Calculations with PET-MAD-S 1.6 in UPET were used to determine at which pressure the volume per atom of NbN (NiAs type) comes to 10.545 Å³, within 0.020 Å³. Runs are available at 0, 4, 8 and 12 GPa and at no other settings, which means the setting in question can only be one of these.

The initial run is made at 0 GPa and gives 10.717 Å³. It is known that pressure lowers the volume per atom. With the current value too high, this pointed the search toward 4 GPa, and the run there gave 10.535 Å³. Since the value is within the tolerance, the search ends at this run, having used two runs in total. An interpolation between the runs places the exact value of 10.545 Å³ at roughly 3.78 GPa.